Matching a target surface energy within films that contain tantalum

Which of 8 films that contain tantalum has a surface energy of 2.71 J/m², within 0.06 J/m²? You calculate the surface energy for one candidate at a time with MACE-MPA-0 in MACE. For each candidate we already know the mean nearest-neighbour distance from previous calculations, as the table shows.

| candidate | crystal structure | film | mean nearest-neighbour distance (Å) |
|---|---|---|---|
| TaReTe2S2(110) | Imm2 | 5.1 Å | 2.477 |
| ScTaO4(100) | Cmmm | 10.1 Å | 1.956 |
| YTaO4(010) | P2/c | 5.5 Å | 1.957 |
| TaNb3O8(010) | Cmmm | 3.5 Å | 1.986 |
| TaWMo2(010) | Cmm2 | 4.6 Å | 2.663 |
| TaNbAsP(010) | Imm2 | 6.8 Å | 2.526 |
| TaWSi4(100) | C2/m | 12.0 Å | 2.589 |
| TaFeSb(110) | half-Heusler | 10.5 Å | 2.502 |

Earlier results for films that contain tantalum show that a larger mean nearest-neighbour distance mostly goes with a higher surface energy. We use this to choose the next candidate.

For ScTaO4(100), the first candidate, you obtain 1.79 J/m². To raise the value, you take TaReTe2S2(110), with a larger mean nearest-neighbour distance (2.477 Å), and obtain 0.43 J/m². The rule of thumb fails for TaReTe2S2(110), whose result lies further from the target. Other factors besides the mean nearest-neighbour distance matter, and the search continues. To raise the value, you take TaWMo2(010), with a larger mean nearest-neighbour distance (2.663 Å), and obtain 2.72 J/m². That matches the target of 2.71 J/m², and the search ends after three runs.